Which of the crystals of space group Cm that contain sulfur has the wanted minimum direct gap

Problem: which of 12 crystals of space group Cm that contain sulfur has a minimum direct gap of 1.091 eV, within 0.040 eV? I calculate the minimum direct gap with HSE06@PBE in GPAW 26.7.0, one candidate at a time. All structures were first relaxed with PBE, and I used them as they were.

Below is the mean atomic mass of every candidate, known before the search.

```
candidate,mean atomic mass (u)
Cd3HgSe2S2,95.0
Zn3Te2S,80.6
SrSiGe2S5,46.8
In4TeSe2S,97.1
Ga4TeSe2S,74.6
RbNaAu6S4,118.2
ZnCd3Se2S2,78.1
Zn4TeSeS2,66.5
Cd4TeSe2S,95.9
ZnCd3S4,66.4
Mg3Zn3Se5S,58.0
Hf2Pt2SeS7,87.5
```

In earlier results for crystals of space group Cm that contain sulfur, the minimum direct gap is mostly smaller when the mean atomic mass is higher. This tells me which candidate to try.

My first choice is In4TeSe2S, which gives 0.667 eV. The value is too low, so the next candidate is Zn3Te2S, with a lower mean atomic mass of 80.6 u. It yields 1.370 eV. Linear estimate: a mean atomic mass of about 87.1 u. Among the remaining crystals Hf2Pt2SeS7 is closest, with 87.5 u, and I find 1.582 eV. With Hf2Pt2SeS7 I went further from the target, contrary to the rule of thumb. The mean atomic mass alone does not decide the matter, and I go on. To bring the value down I need a higher mean atomic mass, so I calculate Cd4TeSe2S (95.9 u) and find 1.102 eV. This is the crystal I was looking for, found after four runs.